Dependence of the density of Y3Ru (Pnma) on biaxial strain in the (001) plane

Calculations with PBEsol in VASP are used to identify the biaxial strain in the (001) plane that brings the density of Y3Ru (Pnma) to 6.09 g/cm³, within 0.01 g/cm³. The set of permitted settings comprises -3, -2, -1 and 0 % and nothing beyond these.

At 0 %, the first run produces a value of 5.96 g/cm³. It is known that stretching a crystal usually lowers its density. As the value at this stage is too low, the search proceeds to -2 %, which gives 6.09 g/cm³. The target is thereby reached within the tolerance, and the search closes after two runs.